We search for the pressure that brings the volume per atom of Ti2PN (P4/mmm) to 12.499 Å³ within 0.040 Å³, using PBE in CP2K. Runs are available at 0, 3, 6, 9 and 12 GPa and at no other setting.

At 9 GPa, the first calculation yields 12.117 Å³. With the value too low, the study turns to the side that the physics favours, because pressure lowers the volume per atom. It runs 3 GPa and obtains 12.490 Å³. The value is close enough to the target, so the search concludes after two runs.